### Search over strain along [0001] under uniaxial stress for a set mean nearest-neighbour distance of Ge3Sn (R3m)

Ge3Sn (R3m): which strain along [0001] under uniaxial stress gives a mean nearest-neighbour distance of 2.5342 Å, to within 0.0010 Å? Calculations with PET-MAD-S 1.6 in UPET 0.3.1 should answer this. The available settings are -2, -1, 0, +1 and +2 %. No runs are possible between or beyond them.

First run at 0 %: 2.5182 Å.

+2 % next, because the value is too low and stretching a crystal usually moves its atoms apart. Result: 2.5348 Å.

This is close enough to 2.5342 Å, so the search ends here, after two runs.

For exactly 2.5342 Å, interpolation between the runs gives a setting of about +1.93 %.